Among 16 crystals that contain magnesium, find one with a band gap of 2.057 eV (tolerance 0.200 eV). Calculations: LDA in FLEUR, one candidate per run. Relaxation was done separately, with PBEsol. The mean atomic mass is already known for each candidate:

```
candidate      structure  mean atomic mass (u)
Mg5ZnO6           P4/mmm                  23.6
CaMgF4            P4/mmm                  23.4
CaMgSi              Pnma                  30.8
Na4MgCd             I422                  38.1
MgCdTe2              R3m                  98.0
MgZnCdSnO4          Pmmm                  48.1
MgO             P6_3/mmc                  20.2
Mg2AgRh          Heusler                  64.8
MgPtO2              R-3m                  62.8
CaMg2N2            P-3m1                  23.3
Mg2Pb       antifluorite                  85.3
MgAg           CsCl type                  66.1
Mg2Si       antifluorite                  25.6
MgZn3O4             P3m1                  35.6
Cs2MgZnF6          Fm-3m                  46.9
MgCdF4            P4/mmm                  35.5
```

Earlier results for crystals that contain magnesium show that a higher mean atomic mass mostly goes with a smaller band gap, which guides the choice here.

I started with MgPtO2. Its band gap comes out as 0.000 eV. Fell short. Next, Na4MgCd, whose mean atomic mass is lower at 38.1 u, gives 0.000 eV. Too low. A lower mean atomic mass should help, so the next candidate is CaMg2N2, with a mean atomic mass of 23.3 u. It gives 2.183 eV. That is the one, so no further candidates need to be checked.